Worked exercise: setting the longitudinal speed of sound of Li2O (antifluorite) through the pressure

For Li2O (antifluorite), the question was which pressure would bring the longitudinal speed of sound to 9.6 km/s, within 0.1 km/s. Runs with PBEsol in Quantum ESPRESSO were made to settle it. Only 0, 2.5, 5 and 10 GPa were open to calculation, so the answer had to be chosen from among these values.

Starting at 0 GPa, we found 9.3 km/s.

With the first run at the end of the available range and its result too low, every remaining candidate lay on one side. We took 2.5 GPa next and obtained 9.6 km/s. The result was close enough to 9.6 km/s, within the tolerance, and the search stopped here.